# Searching films that contain cadmium for a target ionisation energy

We want a crystal with an ionisation energy of 6.00 eV, give or take 0.07 eV, from a set of 12 films that contain cadmium. Each candidate gets its own PBE calculation in CP2K 2026.2. Relaxation of the structures was done separately, with PBEsol.

Here is the band gap of each candidate, from earlier calculations.

```
candidate             crystal structure    film  band gap (eV)
RbYCdAs2(010)                    Cmc2_1  22.5 Å          0.394
Cd5HgTe3Se3(010)                     Cm   6.7 Å          1.306
MnCd2S3(010)                       Imm2  12.1 Å          0.801
Zn4CdSeS4(11-20)                    R3m   7.8 Å          2.159
Cd3Hg3TeSe2S3(10-10)               P31m  12.8 Å          0.800
CdAs2O6(11-20)                    P-31m   4.9 Å          2.317
CdPbSe2(100)                     Pmn2_1   8.1 Å          1.226
ZnCdAsI(11-20)                      R3m   6.6 Å          1.680
Rb2CdCl4(100)                    I4/mmm  10.4 Å          3.349
CdPbSeS(11-20)                      R3m  10.4 Å          1.546
CdS(10-10)                     wurtzite  14.3 Å          1.447
CrCdTeS(11-20)                     P3m1   7.6 Å          0.245
```

Among films that contain cadmium, a larger band gap has mostly gone with a higher ionisation energy in earlier results. That guides the choice here.

For CdS(10-10), the first candidate, the calculation gives 5.89 eV. The result is too low. We move to CdPbSeS(11-20), whose band gap is larger at 1.546 eV, and get 5.17 eV. The rule of thumb fails for CdPbSeS(11-20), whose result moved away from the target. The band gap is clearly not the whole story. Since the result is too low, we turn to CdAs2O6(11-20), which has a larger band gap (2.317 eV). It gives 7.63 eV. By a linear estimate, the target needs a band gap of about 1.806 eV. Among the remaining crystals, ZnCdAsI(11-20) is closest at 1.680 eV. Its result is 5.31 eV. The linear estimate is a band gap of about 1.869 eV. Zn4CdSeS4(11-20), whose band gap is 2.159 eV, comes nearest and gives 5.95 eV. That fits the target of 6.00 eV. The crystal is found after five runs.